**Finding the share of Ni replaced by Pd that gives ScNiSb (half-Heusler) a chosen Grüneisen parameter**

Using VASP with PBEsol, we search for the share of Ni replaced by Pd giving ScNiSb (half-Heusler) a Grüneisen parameter of 1.685, within 0.004. The available settings are 0, 25, 50, 75 and 100 %, and runs are limited to these.

First, at 0 %: 1.598. Since the opening run used a limiting setting and its value was too low, only one side is left to try. Running 50 % next gives 1.656. The linear estimate from the last two runs is about 75 %. At 75 %, the nearest setting available, the result is 1.677. Not far enough yet. The next run, at 100 %, yields 1.699. No setting reaches the target. 75 % and 100 % are neighbours, and 1.685 lies between their results, yet neither falls within the tolerance. The closest is 75 %, with 1.677, and a straight line between the two results meets the target at about 84 %.

All runs, in the sequence in which they were carried out, are collected here.

\begin{tabular}{lr}
\hline
share replaced (\%) & Grüneisen parameter at 300 K \\
\hline
0 & 1.598 \\
50 & 1.656 \\
75 & 1.677 \\
100 & 1.699 \\
\hline
\end{tabular}